At which biaxial strain in the (001) plane does the band gap of LiC (Immm) reach 3.263 eV, within 0.020 eV? We answer this with calculations using PBE in SIESTA. The calculations can be done only at -2, -1, 0, +1 and +2 %.

A first run at 0 % gives 3.341 eV. This value is too high. One run does not show which way to go. So we make a second run at +1 %. It gives 3.421 eV. The last two runs give a linear estimate of about -1.0 %. The nearest available setting is -1 %. There we get 3.257 eV. The value lies within the tolerance. We stop after three runs.

Here are all of these runs in one table. The first row is the earliest run.

```
strain (%),band gap (eV)
0,3.341
1,3.421
-1,3.257
```